Finding the biaxial strain in the (001) plane that gives RuS2 (Pa-3) a chosen strain normal to the plane

We look for the biaxial strain in the (001) plane at which the strain normal to the plane of RuS2 (Pa-3) reaches 0.38 % within 0.04 %, and answer this with PET-OMat-S calculations in UPET. Only the settings -1.5, -0.75, +0.75 and +1.5 % are open to calculation.

A first calculation at +0.75 % gives -0.19 %. So far the result is too low, and a crystal that is stretched in a plane usually gets thinner across it. The search therefore continues with -1.5 % and obtains 0.40 %. The value falls within the tolerance, and the search concludes here. Between the runs, the value of exactly 0.38 % corresponds to about -1.424 %.